Data on SnO2 (rutile): biaxial strain in the (001) plane and the resulting volume per atom

The aim is to find the biaxial strain in the (001) plane at which the volume per atom of SnO2 (rutile) reaches 11.70 Å³, to within 0.05 Å³. The volume per atom is calculated with rigid-ion Morse in LAMMPS. Calculations are available only at the following settings: -3, -1.5, 0, +1.5 and +3 %.

At 0 %, the first run yields 11.97 Å³. It is known that stretching a crystal usually gives it more volume. With the current value too high, the next run therefore uses -1.5 % and returns 11.72 Å³. That is close enough to 11.70 Å³, and no further runs are made. In total two runs were needed.